Which of 15 sodium-doped crystals that contain oxygen has a change in volume per atom of -2.228 %, within 0.200 %? The change in volume per atom is calculated for one candidate at a time with HSE06 in the unnamed plane-wave code. For each candidate, the distance to the site's neighbours is already known from earlier calculations. The values follow.

| candidate | crystal structure | defect | mean distance to neighbours (Å) |
|---|---|---|---|
| Ag3SO4F | P-43m | Na-doped, cell of 36 atoms | 2.44 |
| SiO2 | P3_221 | Na-doped, cell of 27 atoms | 2.24 |
| GeO2 | P4_2/mnm | Na-doped, cell of 48 atoms | 2.10 |
| TiO2 | I4_1/amd | Na-doped, cell of 54 atoms | 2.29 |
| Li7TaO6 | R3 | Na-doped, cell of 28 atoms | 2.19 |
| CaRuO3 | P6_322 | Na-doped, cell of 30 atoms | 2.44 |
| LiO | P6_3/mmc | Na-doped, cell of 72 atoms | 2.25 |
| TaNO | C2/m | Na-doped, cell of 48 atoms | 2.53 |
| KNbO3 | Amm2 | Na-doped, cell of 30 atoms | 2.84 |
| ZrO2 | P2_1/c | Na-doped, cell of 24 atoms | 2.31 |
| Ca2Nb2O7 | Fd-3m | Na-doped, cell of 44 atoms | 2.35 |
| Ta2O5 | C2/c | Na-doped, cell of 28 atoms | 2.25 |
| RuO2 | P4_2/mnm | Na-doped, cell of 24 atoms | 2.19 |
| Sr6TaO8 | Fm-3m | Na-doped, cell of 30 atoms | 2.61 |
| SrO2 | Cmcm | Na-doped, cell of 48 atoms | 2.60 |

In sodium-doped crystals that contain oxygen, distance to the site's neighbours and change in volume per atom mostly move in opposite directions, according to earlier results. So a larger distance to the site's neighbours points to a smaller change in volume per atom. This guides the choice. The search starts with Na-doped LiO. The result is 1.700 %. The value is too high. So the next pick is Na-doped Sr6TaO8, whose distance to the site's neighbours is larger, at 2.61 Å. It gives -2.207 %. Its value meets the target of -2.228 %. This is the crystal that was looked for.